# Which of the crystals of space group P6_3/mmc that contain antimony reaches a target maximum atomic spin moment

This brief searches 10 crystals of space group P6_3/mmc that contain antimony for one whose maximum atomic spin moment is 3.2 μB, to within 0.2 μB. Each candidate is calculated in turn with PBE, using VASP.

The table lists the volume per atom of each candidate, taken from earlier calculations.

```
candidate	volume per atom (Å³)
K6Na3MnSb4	34.64
V2Cu3Sb4	18.78
Cs6K3MnSb4	45.24
VMnCu3Sb4	18.30
V2Ni3Sb4	17.73
Ba2Mn2Sb2O	27.99
Mn2Cu3Sb4	18.48
BaNi9Sb5	17.52
V2Ru3Sb4	18.90
CrSb	25.70
```

Within crystals of space group P6_3/mmc that contain antimony, those with a larger volume per atom have mostly shown a larger maximum atomic spin moment in earlier results, and this guides the search.

The first candidate is Cs6K3MnSb4, and its maximum atomic spin moment comes out as 3.8 μB. Since the value is too high, we turn to K6Na3MnSb4, with a smaller volume per atom of 34.64 Å³. The result is 3.7 μB. This is too high, so a crystal with a smaller volume per atom is tried next: Ba2Mn2Sb2O, whose volume per atom is 27.99 Å³. It gives 4.1 μB. For Ba2Mn2Sb2O, the result moved away from the target. This shows that the volume per atom is not the whole story. The search goes on from here. To bring the value down, the search moves to a smaller volume per atom. With 25.70 Å³, CrSb is chosen, and it gives 3.2 μB. This crystal meets the target within the tolerance, which ends the search after four runs.